Among 12 crystals that contain sulfur, I looked for a minimum direct gap of 3.9 eV to within 0.1 eV, calculating one candidate at a time with PBE in FLEUR MaX-R8.1. The structures themselves come from an earlier relaxation with PBEsol. I started from the known mean atomic mass of each candidate:

```
candidate,mean atomic mass (u)
MgZn2S3 (P3m1),42
CdZnS2 (P-4m2),60
Li3BiS3 (R3c),47
Mg4Se3S (P-43m),46
Tl3SbS3 (R3m),119
RbBiS2 (R-3m),90
Zn2CdSeS2 (P3m1),64
LiSbS2 (R-3m),48
Li6HS2Cl (C2),14
Zn3Se2S (Imm2),64
RbLuS2 (R-3m),81
CdHgS2 (P-4m2),94
```

To pick the next candidate, I leaned on a pattern seen in earlier results for crystals that contain sulfur: where the mean atomic mass is higher, the minimum direct gap is mostly smaller. First up is CdZnS2, with a minimum direct gap of 1.5 eV. That is too low, so next comes a crystal with a lower mean atomic mass: Li6HS2Cl, with 14 u. It gives 3.9 eV. This is the crystal I was looking for, and the search ends after two runs.